Using VASP and PBEsol, a series of runs was performed on Cd3SeS2 (P3m1) to locate the strain along [0001] under uniaxial stress at which its minimum direct gap equals 0.575 eV within 0.006 eV. Runs can be carried out at -1, 0, +1 and +2 % and at no other settings.

The first run, at +2 %, gives 0.468 eV.

With the first run at the outermost setting and its value too low, only settings on the opposite side are left to consider. The next run, at +1 %, gives 0.509 eV.

A straight line through the last two runs reaches the target at about -0.6 %. The nearest available setting, -1 %, gives 0.579 eV.

This value meets the target within the tolerance, and the search is therefore complete.

For reference, the runs are summarised below in the order of their execution.

| strain (%) | minimum direct gap (eV) |
|---|---|
| 2 | 0.468 |
| 1 | 0.509 |
| -1 | 0.579 |